This study searches among 12 crystals that contain silicon for one with a density of 8.58 g/cm³, to within 0.20 g/cm³, calculating candidates one by one with MACE-MPA-0 in MACE. The following table lists the candidates together with their known mean atomic mass.

| candidate | mean atomic mass (u) |
|---|---|
| Pt2W3Si4 (C2/m) | 117.11 |
| NiPd5SiGe2 (Pm) | 84.90 |
| Cu4SiSnO8 (I-4) | 37.78 |
| Nb2CuSi2 (Immm) | 61.11 |
| Ti2Co3Si4 (P-3m1) | 42.76 |
| CoPtSi4 (I4_1/amd) | 61.06 |
| Ti2SiPb3O9 (P4/mmm) | 59.29 |
| Hg3SiO5 (P4/nmm) | 78.87 |
| NdFeSi (P4/nmm) | 76.06 |
| TiNbSi2Ge2 (F222) | 57.03 |
| V6PdSi (Pm-3) | 55.02 |
| Hf3SiO8 (Cmmm) | 57.63 |

Earlier results for crystals that contain silicon show that those with a higher mean atomic mass mostly have a higher density. This trend guides the choice of the next candidate. The first candidate is TiNbSi2Ge2, and its density comes out as 6.19 g/cm³. The result lies below the target, so the next choice is Hg3SiO5, with a higher mean atomic mass of 78.87 u. This gives 9.06 g/cm³. A straight line through the last two results puts the target at a mean atomic mass of about 75.22 u. Of the crystals left, NdFeSi comes nearest (76.06 u), and it gives 6.52 g/cm³. What the results and the search rule suggest is a crystal with a mean atomic mass from 76.06 u to 78.87 u. No candidate that has not yet been tried lies in that interval. The search is therefore closed after three runs without a match, and the closest value reached was that of Hg3SiO5, at 9.06 g/cm³.